For Co5Ni2SiGe3 (P-6m2), the pressure is varied until the lattice parameter c reaches 9.7121 Å within 0.0100 Å. Each run is a PET-OMat-S calculation in UPET 0.3.1. The data set covers 0, 3, 6, 9 and 12 GPa and no intermediate settings.

The first run, at 0 GPa, gives 9.9440 Å. The value so far is too high. Since pressure usually shortens the lattice parameters, the next run uses 3 GPa, which gives 9.8781 Å. The last step went the right way but not far enough, so the next run goes further, to 6 GPa. It gives 9.8187 Å. The last two runs, joined by a straight line, point to about 11.4 GPa. The nearest setting available is 12 GPa, and it gives 9.7123 Å. With the target of 9.7121 Å met within the tolerance, the search ends.

Each run mentioned so far is given below, in order of execution.

```
pressure (GPa)   c (Å)
0               9.9440
3               9.8781
6               9.8187
12              9.7123
```